The target is a volume per atom of 17.005 Å³ for ReWS4 (Pm), within 0.020 Å³. The setting to vary is strain along [100] under uniaxial stress. Each run uses PBE+D3(BJ) in VASP 6.6.1. The settings at which a calculation may be performed are restricted to -1.5, 0, +1.5 and +3 %.

The first result is 17.151 Å³. It comes from the run at 0 %. So far the result was too high. It is known that stretching a crystal usually gives it more volume. That pointed to -1.5 % as the next setting. The run gave 17.013 Å³. This result is within the tolerance. In total the search used two runs.